Among 10 crystals that contain boron, we look for one whose elastic constant C44 equals 120 GPa, within 4 GPa, calculating one candidate after another with PET-OMat-S in UPET.

Earlier calculations give the mean nearest-neighbour distance of each candidate, as listed below.

| candidate | mean nearest-neighbour distance (Å) |
|---|---|
| LuBO3 (R-3c) | 1.5578 |
| Ga3InBSb5 (R3m) | 2.5934 |
| Pt5B (I4/mmm) | 2.2812 |
| B2SbP (P-4m2) | 2.0817 |
| Ga2BAsP2 (I-4m2) | 2.2414 |
| TaGe2B (P3m1) | 2.2855 |
| Ga2InB3N6 (P3m1) | 1.7051 |
| TiB2 (P6/mmm) | 1.9615 |
| YPt4B (P6/mmm) | 2.4484 |
| Mn6AlBSb (P-6) | 2.3034 |

Earlier results for crystals that contain boron show that those with a larger mean nearest-neighbour distance mostly have a lower elastic constant C44. This guides the choice of the next candidate. For the first candidate, TiB2, the calculation yields an elastic constant C44 of 247 GPa. Since the value is too high, the next choice is Ga3InBSb5, with a larger mean nearest-neighbour distance of 2.5934 Å. The calculation returns 22 GPa. Joining the last two results by a straight line gives a mean nearest-neighbour distance of roughly 2.3182 Å. We take Mn6AlBSb (2.3034 Å), the nearest candidate left, and obtain 75 GPa. A straight line through the last two results puts the target at a mean nearest-neighbour distance of about 2.0572 Å. Of the remaining candidates, B2SbP comes nearest (2.0817 Å) and gives 120 GPa. This crystal is the one the search looks for, so the search ends here.